### Which of the crystals of space group P3m1 that contain platinum has the required elastic constant C13

Among 10 crystals of space group P3m1 that contain platinum, we seek one whose elastic constant C13 is 100.8 GPa, to within 4.0 GPa. Each candidate is calculated in turn with PBEsol, using the unnamed code. The table below lists the volume per atom of the candidates, as obtained in earlier calculations.

```
candidate	volume per atom (Å³)
Ti2AlPt	15.725
TiAl2Pt	15.506
Al2CuPt	14.359
Al3NiPt	14.739
AlCuPt	13.823
Pt2RhIr	14.450
AlCuPt2	14.002
CuPtIrRu	13.664
Al3CuPt	15.335
Cu3AgPt2	13.606
```

The choice is guided by a tendency seen in earlier results for crystals of space group P3m1 that contain platinum: a larger volume per atom mostly goes with a lower elastic constant C13. The first calculation, for Pt2RhIr, yields an elastic constant C13 of 211.2 GPa. As the result is too high, we proceed to Ti2AlPt, whose volume per atom of 15.725 Å³ is larger. The calculation gives 97.0 GPa. This crystal is therefore the one sought, and the search ends here.